# Which share of Be replaced by Cd gives Be (hcp) the wanted mean nearest-neighbour distance

This search looks for the share of Be replaced by Cd at which the mean nearest-neighbour distance of Be (hcp) comes to 2.305 Å, within 0.040 Å, using PBEsol in VASP 6.6.1. We can run calculations only at 0, 16.7, 66.7, 83.3 and 100 %.

At 66.7 %, the first calculation yields 2.553 Å.

Too high, and with only one run the right direction is unclear, so we probe 83.3 %, which returns 2.875 Å.

The direction of the last step is wrong. A run on the other side, at 0 %, yields 2.205 Å.

The last two runs, joined by a straight line, point to roughly 12 %. At 16.7 %, the nearest available setting, the result is 2.332 Å.

This lies within the tolerance of the target, so the search ends here.